Which of 9 crystals that contain silver has a basal-plane thermal expansion coefficient at 300 K of 31 ×10⁻⁶/K, within 1 ×10⁻⁶/K? The basal-plane thermal expansion coefficient at 300 K is calculated for one candidate at a time with PET-OMAD-S in UPET 0.3.1.

Previous calculations supply the formation energy for all candidates. They are listed below.

| candidate | structure | formation energy (eV/atom) |
|---|---|---|
| Al2CuAg | P-6m2 | −0.096 |
| LuAg2 | I4/mmm | −0.320 |
| ScAg2 | I4/mmm | −0.332 |
| BaAgAs | P-6m2 | −0.749 |
| Al3Ag | P4/mmm | −0.036 |
| AlAg | NiAs type | −0.093 |
| InAg2Au | P-3m1 | 0.017 |
| Al3Ag | I4/mmm | 0.029 |
| BaAgAs | P6_3/mmc | −0.772 |

Earlier work on crystals that contain silver shows a common tendency. Those with the higher formation energy mostly also have the larger basal-plane thermal expansion coefficient at 300 K. The next candidate is chosen with this in mind. Starting with Al3Ag (P4/mmm), we obtain 22 ×10⁻⁶/K. Since the value is too low, the next candidate should have a higher formation energy. For Al3Ag (I4/mmm) (0.029 eV/atom), the result is 31 ×10⁻⁶/K. This value is close enough to the target of 31 ×10⁻⁶/K. The search among the crystals ends here.